The aim was to find the strain along [110] under uniaxial stress at which the mean nearest-neighbour distance of BaSrTi2O6 (P4mm) reached 2.087 Å, within 0.001 Å. Calculations with PET-MAD-S 1.6+D3(BJ) in UPET were used to answer this. Only the settings -1.6, -0.8, 0, +0.8 and +1.6 % were available for the runs.

At 0 %, the first run gave 2.083 Å. Because stretching a crystal usually moves its atoms apart, a result that was too low indicated which side to search next. The workflow ran +0.8 % and obtained 2.087 Å. The result lay close enough to the target of 2.087 Å, so the search stopped here.